Here, 10 crystals that contain selenium are candidates, and the task is to find one whose entropy at 298 K is 39 J/(K·mol of atoms), within 1 J/(K·mol of atoms). Entropy at 298 K is calculated for each in turn with PBEsol in VASP.

From earlier calculations, the volume per atom is known for every candidate:

```
candidate  structure  volume per atom (Å³)
SnPbSe2         R-3m                 27.36
CoSe2           Pa-3                 15.69
Zn4Se3O        P-43m                 19.33
MgSiSe3          R-3                 21.00
Zn2TeSe        P-4m2                 25.12
Sn3TeSe2       P-3m1                 27.81
ZnCd3Se4          Cm                 26.70
Li8Se3S        Pm-3m                 16.90
CuSe2           Pa-3                 18.45
Hg4SeS3        P-43m                 26.37
```

The choice is guided by earlier results for crystals that contain selenium: those with a larger volume per atom mostly have a higher entropy at 298 K. ZnCd3Se4 is the first candidate. Its entropy at 298 K is 42 J/(K·mol of atoms). Too high. Next comes Zn2TeSe, whose volume per atom is smaller at 25.12 Å³, and it gives 39 J/(K·mol of atoms). That value lies within the tolerance, and the search among crystals ends here after two runs.